Tuning the mean nearest-neighbour distance of ZrTa3Nb4N8 (P3m1) through the biaxial strain in the (0001) plane

Here the task is to find which biaxial strain in the (0001) plane gives ZrTa3Nb4N8 (P3m1) a mean nearest-neighbour distance of 2.2091 Å, within 0.0009 Å, and r2SCAN calculations in VASP do the work. What we have to work with is a fixed set of settings, namely -1, -0.5, 0, +0.5 and +1 %.

We start at 0 %, which gives 2.2069 Å.

What we have so far is too low. Physics helps here: stretching a crystal usually moves its atoms apart. Following that, the next setting is +0.5 %, and it gives 2.2114 Å.

The target of 2.2091 Å lies between the results for the neighbouring settings 0 % and +0.5 %, and since there is nothing available between them and neither result is within the tolerance, no setting meets the target. The closest is 0 %, with 2.2069 Å. A straight line between the two would hit the target at about +0.24 %.